Finding the biaxial strain in the (100) plane at which Ta2O5 (Pmmn) reaches a set band gap

Question: at which biaxial strain in the (100) plane does the band gap of Ta2O5 (Pmmn) reach 2.29 eV, within 0.02 eV? I answer it with PBEsol calculations in GPAW. I can only run the calculations at -2, -1, 0, +1 and +2 %.

The first setting I try is 0 %. Result: 2.12 eV. Too low, and the direction is unknown after one run. Second run at -1 %: 2.09 eV.

The last step went the wrong way. At +2 %, on the opposite side, I get 2.41 eV. Drawing a straight line through the last two results, I expect the target near +0.9 %. I run the closest setting, +1 %, and get 2.28 eV. That is within the tolerance, so I stop here after four runs.

Table of all runs so far, in the order made:

\begin{tabular}{lr}
\hline
strain (\%) & band gap (eV) \\
\hline
0 & 2.12 \\
-1 & 2.09 \\
2 & 2.41 \\
1 & 2.28 \\
\hline
\end{tabular}